Locating the share of Nb replaced by Ta at which Nb (bcc) attains a given bulk modulus

A series of PET-MAD-S 1.6 calculations in UPET was undertaken to establish the share of Nb replaced by Ta at which the bulk modulus of Nb (bcc) lies within 1 GPa of 112 GPa. Calculations can be carried out only at the following settings: 0, 25, 50, 75 and 100 %.

The initial run was made at 100 % and produced 136 GPa. The first run used the setting at one end of the range, and its value came out too high. That leaves only the settings on one side, so 75 % is tried next. It gives 127 GPa. A straight line through the last two runs reaches the target at about 33 %. The nearest available setting is 25 %, which gave 112 GPa. This value agrees with the target of 112 GPa within the tolerance, and the search ends here.

A summary of every run described above follows, listed in the order in which the runs were completed.

```
share replaced (%)  bulk modulus (GPa)
100                                136
75                                 127
25                                 112
```